Candidates from crystals of space group Pmn2_1 for a given volume per atom

Target: a volume per atom of 30.706 Å³, within 0.700 Å³, for one of 12 crystals of space group Pmn2_1. Calculations are done one at a time with rev-vdW-DF2 in VASP.

For each candidate the table gives the mean atomic mass, which is known beforehand.

```
candidate	mean atomic mass (u)
CdPbSe2	119.4
Ge2PBr	64.0
GeO	44.3
HgSnTeSe	131.5
SnO	67.4
CdPbTe2	143.7
Ge2NF	44.6
SnPbTeSe	133.1
PbO	111.6
ZnSnTe2	109.8
NbNCl	47.5
HgSnTeS	119.7
```

Choice of candidate uses a trend from earlier results: among crystals of space group Pmn2_1, those with a higher mean atomic mass mostly have a larger volume per atom. First candidate: HgSnTeSe, with a volume per atom of 29.474 Å³. To bring the value up, SnPbTeSe is chosen (mean atomic mass 133.1 u, higher). Result: 30.946 Å³. This is the crystal that was looked for, so the search stops here.